Looking through crystals of three elements for a set minimum direct gap

The task is to find, among 14 crystals of three elements, one with a minimum direct gap of 4.177 eV, give or take 0.200 eV. Each candidate is calculated in turn with r2SCANh in VASP. The crystal structures were relaxed beforehand with PBEsol. The mean atomic mass of each candidate is known in advance, as the table shows:

| candidate | structure | mean atomic mass (u) |
|---|---|---|
| TaTl3Se4 | I-43m | 138.7 |
| PbZrO3 | cubic perovskite | 69.3 |
| LiAlTe2 | R3m | 72.3 |
| SrAuAs | P6_3/mmc | 119.8 |
| PbTeO3 | P2_1/m | 76.6 |
| BiFeO3 | R3c | 62.6 |
| ZrCoBi | half-Heusler | 119.7 |
| ZrSi2O6 | C2 | 27.0 |
| ZnHgS2 | P3m1 | 82.5 |
| HgCdTe2 | P-4m2 | 142.1 |
| Ca2MgO3 | Immm | 25.4 |
| ScAgF4 | P4/mmm | 38.1 |
| AlBiO3 | R3c | 56.8 |
| GaInP2 | P3m1 | 61.6 |

For crystals of three elements, the mean atomic mass and the minimum direct gap tend to move in opposite directions. Earlier results show that a higher mean atomic mass mostly means a smaller minimum direct gap. The search follows that hint.

We start with ZnHgS2. The calculation gives 1.471 eV. The result falls short. We turn to a crystal with a lower mean atomic mass: ZrSi2O6, at 27.0 u. Its result is 6.921 eV. By a linear estimate, the target sits at a mean atomic mass of about 54.9 u. The best match left is AlBiO3, whose mean atomic mass is 56.8 u. The calculation gives 4.072 eV. That result is close enough to the target of 4.177 eV. The search ends with this crystal.